At which biaxial strain in the (001) plane does the maximum zone-centre phonon frequency without LO shift of GaSb (zinc blende) reach 214.0 cm⁻¹, within 0.7 cm⁻¹? We answer this with calculations using PBEsol in GPAW 26.7.0. The available settings are 0, +1.5, +3 and +4.5 %, and runs can only be done at these values.

We start at +1.5 % and get 218.3 cm⁻¹.

The result is too high, but a single run does not show which way to move. A second run at +3 % gives 214.0 cm⁻¹. We have hit the target of 214.0 cm⁻¹ closely enough, so no more runs are needed. In total the search took two runs.